Finding the biaxial strain in the (001) plane that gives PaIr3 (Cu3Au type) the wanted volume per atom

Let's find which biaxial strain in the (001) plane brings the volume per atom of PaIr3 (Cu3Au type) to 16.51 Å³, within 0.05 Å³. The calculations use PET-MAD-S 1.6 in UPET 0.3.1. The set of possible runs is limited to -2.4, -1.2, 0, +1.2 and +2.4 %.

We start at 0 % and get 17.03 Å³.

The current value is too high. It is known that stretching a crystal usually gives it more volume. Following that, the next setting is -1.2 %, with a result of 16.79 Å³.

A linear estimate from the last two points puts the target near -2.6 %. So we go to -2.4 %, the closest available setting, and get 16.53 Å³.

Since this is within the tolerance of the target value, there is no need for another run.